At which share of Ga replaced by In does the maximum zone-centre vibration frequency of GaN (zinc blende) reach 576.02 cm⁻¹, within 5.00 cm⁻¹? This was determined by PBE calculations in Quantum ESPRESSO 7.5. Calculations are available only at 0, 25, 50, 75 and 100 %.

The first run, at 0 %, gives 648.43 cm⁻¹. With the first run at the outermost setting and its value too high, only settings on the opposite side are left to consider. The next run, at 50 %, gives 592.51 cm⁻¹. According to a straight line through the last two values, the target should be met at roughly 65 %. The run at 75 %, the nearest setting available, gives 573.51 cm⁻¹. This result is close enough to the target, within the stated tolerance, and the search ends at this point.